## Search over biaxial strain in the (001) plane for a wanted band gap of LaYTa2O8 (C2)

At which biaxial strain in the (001) plane does the band gap of LaYTa2O8 (C2) reach 4.544 eV within 0.004 eV? Determined by calculations with r2SCAN in VASP. Calculations can be run at -1, 0, +1 and +2 % and at no other settings.

First run at +1 % gives 4.584 eV. The value is too high, and the direction is not yet known. A second run at -1 % gives 4.536 eV. The target lies between the results at -1 % and +1 %, so next 0 %: 4.555 eV. Between -1 % and 0 % the result passes 4.544 eV, but neither setting is close enough. Best available: -1 %, 4.536 eV. Estimated crossing by linear interpolation: about -0.6 %.